Among 11 carbon-doped crystals that contain oxygen, we look for a gap between filled and empty levels of 1.80 eV, to within 0.07 eV, running r2SCAN in the unnamed code for one candidate after another. From earlier calculations, each candidate has a known distance to the site's neighbours:

| candidate | crystal structure | defect | mean distance to neighbours (Å) |
|---|---|---|---|
| ScTaO4 | P2/c | C-doped, cell of 24 atoms | 2.188 |
| SiO2 | P4_12_12 | C-doped, cell of 48 atoms | 1.391 |
| Ta2O5 | Cmmm | C-doped, cell of 28 atoms | 2.090 |
| PbO2 | P4_2/mnm | C-doped, cell of 24 atoms | 2.274 |
| SrTiO3 | I4/mcm | C-doped, cell of 40 atoms | 2.073 |
| In2Si2O7 | C2/m | C-doped, cell of 44 atoms | 1.801 |
| Ca2SnO4 | Pbam | C-doped, cell of 56 atoms | 2.104 |
| ZrSiO4 | I4_1/amd | C-doped, cell of 36 atoms | 1.780 |
| Bi2SeO2 | I4/mmm | C-doped, cell of 25 atoms | 3.650 |
| NiO | rock salt | C-doped, cell of 32 atoms | 2.004 |
| PbTiO3 | P4mm | C-doped, cell of 30 atoms | 2.024 |

Among carbon-doped crystals that contain oxygen, earlier results show that a larger distance to the site's neighbours mostly goes with a smaller gap between filled and empty levels, and the choice follows this.

For C-doped In2Si2O7, the first candidate, the gap between filled and empty levels is 1.57 eV. That is too low, so a crystal with a smaller distance to the site's neighbours is next: C-doped ZrSiO4, whose distance to the site's neighbours is 1.780 Å. It gives 1.79 eV. This crystal is the one sought, matching 1.80 eV. The search ends after two runs.